### Adjustment of biaxial strain in the (10-10) plane to a target in-plane stress in Cs3RbI3Cl (R-3m)

We determine the biaxial strain in the (10-10) plane for which the in-plane stress of Cs3RbI3Cl (R-3m) comes to 0.3 GPa, within 0.1 GPa, by a sequence of calculations with PBEsol in Quantum ESPRESSO 7.5. At settings other than -2, -1, +1 and +2 %, no runs could be done.

The calculation at −1 % serves as a starting point and gives −0.3 GPa.

It is known that more stretching needs more tensile stress. With the current value too low, the search therefore moves to +1 %, where the result is 0.2 GPa.

Since this value satisfies the tolerance, the search terminates after two runs.